The task is to locate the pressure at which Ga2O3 (C2/m) reaches a band gap of 2.11 eV, with a tolerance of 0.02 eV. Calculations were done with PBE in the unnamed plane-wave code. Runs are available only at -2, -1, 0, 0.9, 2.1, 4.5, 9, 15, 22.5 and 30 GPa.

First, at 0 GPa: 2.01 eV. That is too low, and one run does not show which way to go. A second run at 9 GPa gives 2.41 eV. On a linear estimate the target lies at about 2.25 GPa. Running at the nearest available setting, 2.1 GPa, yields 2.11 eV. That is within tolerance of the target, so the search stops here.